## Search over the thickness of a film with (11-20) faces for a target surface energy of TaWN2 (P-6m2)

The aim is a surface energy of 2.17 J/m² for TaWN2 (P-6m2), within 0.02 J/m². The thickness of a film with (11-20) faces required is searched for with PBE in VASP. No settings other than 4.4, 5.8, 7.3 and 8.7 Å were considered in the runs.

Starting at 8.7 Å, a value of 2.04 J/m² is obtained. Since the value at the extreme setting was already too low, the search is limited to the settings on one side. 7.3 Å is tried next and gives 2.12 J/m².

The direction was correct, though the target was not yet reached. At 5.8 Å, further along, 2.16 J/m² is obtained. With this, the tolerance is satisfied. In total, three runs were made.

Each run described above is listed in the table, in order of execution.

```
thickness (Å)  surface energy (J/m²)
8.7                             2.04
7.3                             2.12
5.8                             2.16
```